At which biaxial strain in the (001) plane does the in-plane stress of HfTiPb2O6 (Pmm2) reach -0.99 GPa, within 0.20 GPa? We answer this with PBEsol calculations in the unnamed plane-wave code. Only the settings -1, -0.5, +0.5 and +1 % can be computed, and the search is restricted to them.

The first run, at +0.5 %, gives 1.10 GPa. The current result is too high, and more stretching needs more tensile stress. The search accordingly continues with -0.5 % and obtains -1.03 GPa. That meets the target of -0.99 GPa within the tolerance. The search ends after two runs. By interpolation, the setting for exactly -0.99 GPa lies near -0.481 %.